What biaxial strain in its plane puts the maximum zone-centre phonon frequency without LO shift of LuYCl6 (single layer) at 287.39 cm⁻¹? Within 0.60 cm⁻¹ is good enough. We try settings one by one with PBEsol in the unnamed code. Runs are possible at 0, +0.75, +1.5 and +3 %. That's the full list.

First run: 0 %. Result: 293.38 cm⁻¹.

The first run used the extreme setting. Its value came out too high. That leaves one direction. We try +1.5 % and get 287.56 cm⁻¹.

Close enough to 287.39 cm⁻¹. We can stop.